The task is to bring the density of HfS2 (CdI2 type) to 6.207 g/cm³, within 0.070 g/cm³, by changing the share of S replaced by Se. Each run is a PBE+D3(BJ) calculation in GPAW. The choice is limited to 0, 25, 50, 75 and 100 %. A run at a setting in between is not possible.

The first setting is 25 %. It gives 6.610 g/cm³.
The value is too high. We do not yet know the direction, so a second run is made at 50 %. The result is 6.984 g/cm³.
The result moved further from the target. A run on the other side, at 0 %, gives 6.228 g/cm³.
It is within the tolerance. So three runs were enough to reach the target.

The following table collects the runs described above. The first run made is at the top.

| share replaced (%) | density (g/cm³) |
|---|---|
| 25 | 6.610 |
| 50 | 6.984 |
| 0 | 6.228 |